## Finding the pressure at which FeCoNiPt (Pmmm) reaches a given volume per atom

Using PBE in GPAW, we search for the pressure at which the volume per atom of FeCoNiPt (Pmmm) lies within 0.020 Å³ of 12.387 Å³. The setting cannot be varied freely here, because results can be obtained at 0, 1.5, 3, 4.5 and 6 GPa and at no other values.

At 0 GPa, the starting point, the result is 12.486 Å³.

So far the value is too high. Since pressure lowers the volume per atom, the next setting should lie on the side that corrects this, and we therefore try 1.5 GPa, which gives 12.396 Å³.

This falls within the tolerance, and with it the search ends after two runs in all.